The question for this part of the work was at what biaxial strain in the (001) plane the density of AlGa2As2P (Pm) comes to 4.293 g/cm³, within 0.010 g/cm³. We answered it with SevenNet-0 calculations in SevenNet 0.13.0. The calculations could only be carried out at -2, -1, 0, +1 and +2 %, so the answer has to be read from these settings.

At 0 %, the first calculation returned 4.241 g/cm³. Since stretching a crystal usually lowers its density, and the value found so far was too low, the search shifted to -1 %, where the result was 4.295 g/cm³.

The result matches the target of 4.293 g/cm³ within the tolerance, and with two runs made the search was finished. By interpolation between the runs, exactly 4.293 g/cm³ corresponds to a setting of about -0.96 %.